### Tuning the mean nearest-neighbour distance of ZrMoN2 (P-6m2) by biaxial strain in the (0001) plane

The mean nearest-neighbour distance of ZrMoN2 (P-6m2) should come to 2.2328 Å, within 0.0007 Å. The biaxial strain in the (0001) plane that achieves this is sought with MACE-MPA-0 in MACE 0.3.16. At 0, +0.5, +1 and +1.5 % a run is possible, and at no other setting.

Run one: 0 %, giving 2.2194 Å.

So far the result is too low, and stretching a crystal usually moves its atoms apart. That points to +0.5 %, which gives 2.2238 Å.

Drawing a straight line through the last two results puts the target at about +1.52 %. The run at +1.5 %, the nearest setting, gives 2.2329 Å.

With 2.2329 Å, the run at +1.5 % meets the target. This took three runs in all.

All runs described above are listed below in the order they were made.

```
strain (%)	mean nearest-neighbour distance (Å)
0	2.2194
0.5	2.2238
1.5	2.2329
```